RbCdF3 (cubic perovskite): finding the biaxial strain in the (110) plane that gives the wanted volume per atom

At what biaxial strain in the (110) plane does the volume per atom of RbCdF3 (cubic perovskite) reach 17.665 Å³, within 0.020 Å³? We answer this with CHGNet 0.3.0+D3(BJ) calculations in the chgnet package. Only a fixed set of settings can be run: -2.25, -1.5, -0.75 and 0 %.

Our first setting is 0 %. It gives 17.915 Å³.

With the value too high, we look to what we know: stretching a crystal usually gives it more volume. This points to −1.5 %, which gives 17.654 Å³.

That falls within the tolerance. We are done after two runs.

To hit exactly 17.665 Å³, interpolation between the runs suggests about −1.437 %.